We search for the biaxial strain in the (0001) plane that brings the band gap of WSi2 (P6_222) to 0.542 eV within 0.020 eV, using r2SCAN in VASP. The setup permits calculations at -4.5, -3, -1.5 and 0 % and at no other settings.

Starting at 0 %, the result is 0.151 eV.
Because the first run sits at an end of the range and falls short, the search continues on the one remaining side. Setting −1.5 % follows and yields 0.249 eV.
The direction is right and the step too small. A run further on, at −3 %, yields 0.382 eV.
A straight line through the last two runs reaches the target at about −4.8 %. The nearest available setting is −4.5 %, which gives 0.539 eV.
That result meets the tolerance, and the search ends after four runs.